Question: which strain along [001] under uniaxial stress gives Si5C (I-4m2) a transverse strain of −0.263 %, to within 0.060 %? Runs with the unnamed code at the PBEsol level settle it. The calculations are limited to -2, -1, +1 and +2 %.

The first run, at +2 %, gives −0.562 %.
The value so far is too low. Since a crystal that is stretched in one direction usually shrinks across it, the next setting is −1 %, which gives 0.314 %.
A straight line through the last two runs reaches the target near +1.0 %. The nearest available setting, +1 %, gives −0.280 %.
The target, −0.263 %, is met within tolerance, and the search ends.